To find the biaxial strain in the (10-10) plane that brings the volume per atom of TiMoN2 (P-6m2) to 9.786 Å³, within a tolerance of 0.020 Å³, a sequence of PET-OMat-S calculations was run with UPET. Because runs can be performed only at -3, -2, -1 and 0 %, the discussion that follows is confined to these settings.

The opening run is made at -2 % and returns 9.655 Å³. The result so far was too low, and since stretching a crystal usually gives it more volume, the next run used -1 %, which gave 9.793 Å³.

This lies within the tolerance, and the search ended there. Interpolated between the runs, the setting for a value of precisely 9.786 Å³ is about -1.05 %.